Which number of layers gives SnO (P4/nmm) the electron affinity we want?

The task is to find the number of layers at which SnO (P4/nmm) has an electron affinity of 2.44 eV, within 0.08 eV. I use PBE+rVV10L in VASP for the calculations. All calculations start from structures relaxed with another method, PBE+D3(BJ). For this exercise, runs are possible at 1, 2, 3 and 4 layers only.

The first calculation is at 4 layers. It gives 4.01 eV. My first run already used a setting at one end of the range, and its value came out too high. That leaves only settings on one side, so I try 3 layers next. It gives 3.88 eV.

That step was in the right direction, though too small. At 2 layers, further along, I get 3.57 eV. The direction is right but the step was not large enough. I continue to 1 layer and obtain 2.45 eV. That is within the tolerance, which ends the search.